Picking a crystal from crystals that contain hafnium by its onset of strong absorption

Which of these 8 crystals that contain hafnium has an onset of strong absorption of 5.1 eV, within 0.1 eV? I calculated the onset of strong absorption with r2SCAN in VASP, one candidate at a time.

From earlier calculations I have the minimum direct gap for every candidate:

| candidate | structure | minimum direct gap (eV) |
|---|---|---|
| HfSnPb2O6 | P4/mmm | 3.009 |
| BaHfN2O8 | P-3m1 | 3.726 |
| BaHfAs2O8 | P-3m1 | 4.679 |
| BaHfSb2O8 | P-3m1 | 3.150 |
| Zr3HfO8 | I-42m | 4.755 |
| BaHfP2O8 | P-3m1 | 5.253 |
| HfPbO3 | cubic perovskite | 2.929 |
| HfGeO3 | cubic perovskite | 2.162 |

Earlier results for crystals that contain hafnium show that those with a larger minimum direct gap mostly have a higher onset of strong absorption. I used this to guide the choice.

I began with HfSnPb2O6 and got 4.0 eV. To bring the value up I chose BaHfN2O8, with a larger minimum direct gap (3.726 eV). It gives 5.1 eV. This crystal fits the target within the tolerance, and I stopped the search after two runs.